### Setting the minimum direct gap of YAlO3 (P3m1) by varying the biaxial strain in the (0001) plane

We determine the biaxial strain in the (0001) plane at which YAlO3 (P3m1) has a minimum direct gap of 4.59 eV. The tolerance is 0.02 eV. Calculations use HSE06@PBE as implemented in GPAW 26.7.0. Structural relaxation preceded these calculations and used PBEsol. Calculations are available only at -1, 0, +1 and +2 %.

We start at 0 %. This gives 4.81 eV. This is above the target. We probe a second setting, +2 %, to find the trend. The result is 4.59 eV. With this result inside the tolerance, the search stops.